This part of the work searches over share of Ag replaced by Al for Ag (fcc) until its longitudinal speed of sound matches 4.2 km/s to within 0.1 km/s, using MACE-MPA-0 calculations in MACE. Only 0, 25, 50, 75 and 100 % are open to us as settings for the runs.

First up is the run at 25 %, which gives 3.7 km/s. Since the value is too low and one run can't show the direction, we checked 0 % as well, which gives 3.4 km/s.

The linear estimate from the two most recent runs is about 67 %, so we went to the nearest available setting, 75 %. That gives 4.5 km/s. A linear estimate from the last two runs points to about 55 %. The nearest available setting is 50 %, and it gives 3.8 km/s. Between the neighbouring settings 50 % and 75 % lies the target of 4.2 km/s, and neither result lands within the tolerance. The nearest is 75 % at 4.5 km/s. For reference, a straight line through both results hits 4.2 km/s at about 64 %.